The goal here is to find the share of P replaced by As at which InP (zinc blende) has a lattice parameter a of 6.0253 Å, within 0.0100 Å. We answer this with PBEsol+D3, using SIESTA 5.4.2. The runs can only be made at the following settings: 0, 25, 50, 75 and 100 %.

The search begins with a run at 25 %, which gives 5.9228 Å. That is too low. To find out which way to move, a second run at 50 % is needed. It gives 5.9720 Å.

A straight line through the last two runs reaches the target at about 77 %. The nearest available setting is 75 %, which gives 6.0222 Å. With this result close enough to 6.0253 Å, the search ends after three runs.